For 10 hafnium-doped crystals, the change in volume per atom is computed candidate by candidate with PBEsol in the unnamed code until one reaches 2.9 % within 0.1 %. Earlier calculations give the distance to the site's neighbours of each candidate:

```json
[
  {"candidate": "AlNi", "crystal structure": "CsCl type", "defect": "Hf-doped, cell of 32 atoms", "mean distance to neighbours (Å)": 2.68},
  {"candidate": "Ba3V2O8", "crystal structure": "R-3m", "defect": "Hf-doped, cell of 26 atoms", "mean distance to neighbours (Å)": 1.93},
  {"candidate": "Ti3Al5Co4", "crystal structure": "Pm", "defect": "Hf-doped, cell of 24 atoms", "mean distance to neighbours (Å)": 2.73},
  {"candidate": "Y5Si3", "crystal structure": "P6_3/mcm", "defect": "Hf-doped, cell of 32 atoms", "mean distance to neighbours (Å)": 2.94},
  {"candidate": "V3Pt", "crystal structure": "Pm-3n", "defect": "Hf-doped, cell of 32 atoms", "mean distance to neighbours (Å)": 2.83},
  {"candidate": "Au5Sn", "crystal structure": "R32", "defect": "Hf-doped, cell of 24 atoms", "mean distance to neighbours (Å)": 2.93},
  {"candidate": "TiTaC2", "crystal structure": "Pmmn", "defect": "Hf-doped, cell of 32 atoms", "mean distance to neighbours (Å)": 2.23},
  {"candidate": "Ti3In", "crystal structure": "P6_3/mmc", "defect": "Hf-doped, cell of 24 atoms", "mean distance to neighbours (Å)": 2.95},
  {"candidate": "Ta2NbN3", "crystal structure": "P-62c", "defect": "Hf-doped, cell of 36 atoms", "mean distance to neighbours (Å)": 2.20},
  {"candidate": "YVO4", "crystal structure": "I4_1/a", "defect": "Hf-doped, cell of 24 atoms", "mean distance to neighbours (Å)": 1.96}
]
```

Among hafnium-doped crystals, previous calculations indicate that those with a larger distance to the site's neighbours mostly have a smaller change in volume per atom, which is used to select the next candidate.

The search starts with Hf-doped Y5Si3: −1.6 %.

The result is too low. Next is a crystal with a smaller distance to the site's neighbours: Hf-doped Ba3V2O8, with 1.93 Å. It gives 2.9 %.

With this result, the crystal matching the target of 2.9 % is found.